### Volume per atom of RbI (rock salt) as a function of pressure

Question: at which pressure does the volume per atom of RbI (rock salt) reach 45.2 Å³, within 0.5 Å³? Answered by calculations with PET-OMAD-S in UPET 0.3.1. Only the settings 0, 1, 2 and 4 GPa are available for calculation.

First run, at 0 GPa: 48.5 Å³. The value is too high. Given that pressure lowers the volume per atom, the appropriate next setting is 2 GPa. The run with 2 GPa gives 42.5 Å³.

The linear estimate is about 1.1 GPa, and the nearest setting available is 1 GPa. It gives 44.9 Å³. That meets the target of 45.2 Å³ within the tolerance, so no further run is needed.